Using PBEsol+D3(BJ) in SIESTA, I searched for the biaxial strain in the (0001) plane at which GaIn3P4 (R3m) has a mean nearest-neighbour distance of 2.454 Å, within 0.001 Å. As for the grid, it covers -2.4, -1.6, -0.8 and 0 % and nothing in between, since no other settings could be run.

At 0 %, the first calculation comes out at 2.463 Å. Given that stretching a crystal usually moves its atoms apart and that the result is too high, -1.6 % is next. That run returned 2.446 Å.

Drawing a straight line through the last two points puts the target near -0.85 %. At -0.8 %, the closest setting available, the result is 2.454 Å. Close enough: the result is within tolerance, and three runs were needed in total.